## Mean nearest-neighbour distance of Al2PN (P3m1) as a function of biaxial strain in the (0001) plane

At what biaxial strain in the (0001) plane does the mean nearest-neighbour distance of Al2PN (P3m1) come to 2.062 Å, within 0.002 Å? Calculations with PBE in SIESTA 5.4.2 answer this. The computed data cover only the settings -2.4, -1.2, 0, +1.2 and +2.4 %.

The search starts at 0 %, with 2.048 Å. The result is too low, and because stretching a crystal usually moves its atoms apart, the correction points toward +1.2 %. The run there gives 2.056 Å.

A linear estimate places the target at about +2.1 %. The run at the nearest setting, +2.4 %, yields 2.063 Å. This meets the target within the tolerance and concludes the search.

The runs described above are listed below in the order performed.

| strain (%) | mean nearest-neighbour distance (Å) |
|---|---|
| 0 | 2.048 |
| 1.2 | 2.056 |
| 2.4 | 2.063 |